Here the task is to find the pressure that brings the density of AlNi (CsCl type) to 6.347 g/cm³, with a tolerance of 0.020 g/cm³. The runs are done with LDA in SIESTA. Runs are possible at 0, 2.5, 5 and 10 GPa, and at no other settings.

Starting at 10 GPa, I find 6.569 g/cm³. So far the result is too high, and I know that pressure raises the density. That points me to 2.5 GPa. It gives 6.336 g/cm³. This is close enough to the target of 6.347 g/cm³, and the search ends after two runs.